In this example we had 10 crystals that contain bismuth and wanted to find one with a formation energy of -1.824 eV/atom, within 0.080 eV/atom. We calculated the formation energy with PBEsol in VASP, one candidate at a time.

For each candidate, the mean nearest-neighbour distance was available from earlier calculations, and we gathered these values into the table below.

```
candidate   structure  mean nearest-neighbour distance (Å)
LiBiO3           C2/m                                 2.11
LiBiS3           R-3c                                 2.43
Nb2Cd3Bi4       P-43m                                 2.78
BaYbMg4Bi4       C2/m                                 3.00
Al2BiAs          P3m1                                 2.54
SrCaFeBiO6      F-43m                                 2.09
LiZr2BiO6        C2/m                                 2.00
SrPd2BiP         I4mm                                 2.65
In4BiSb2P        Pmm2                                 2.75
NiBi4          P4/nbm                                 2.83
```

From earlier results we knew that, for crystals that contain bismuth, the formation energy mostly rose with the mean nearest-neighbour distance. So when we needed a higher formation energy, we looked at candidates with a larger mean nearest-neighbour distance.

Our first calculation was for In4BiSb2P, which gave -0.034 eV/atom.

The result was above the target. We therefore picked SrCaFeBiO6, with a smaller mean nearest-neighbour distance of 2.09 Å, and got -1.870 eV/atom.

This crystal met the target of -1.824 eV/atom within the tolerance, so we stopped.